We want the pressure at which TaVO5 (P2_1/m) has a density of 5.956 g/cm³, to within 0.009 g/cm³. The runs use PBEsol in VASP 6.6.1. The available settings are 0, 1.5, 3, 4.5 and 6 GPa. There are no runs at any other setting.

At 0 GPa, the result is 5.768 g/cm³. Current value: too low. The physics says that pressure raises the density, so the next setting is 3 GPa, and it yields 5.868 g/cm³. Draw a straight line through the last two points: it hits the target near 5.6 GPa. We take 6 GPa, the closest setting, and get 5.957 g/cm³. That meets the target of 5.956 g/cm³ within the tolerance, which ends the search.

All runs so far, in the sequence in which they were made, are collected below.

```
pressure (GPa)  density (g/cm³)
0                         5.768
3                         5.868
6                         5.957
```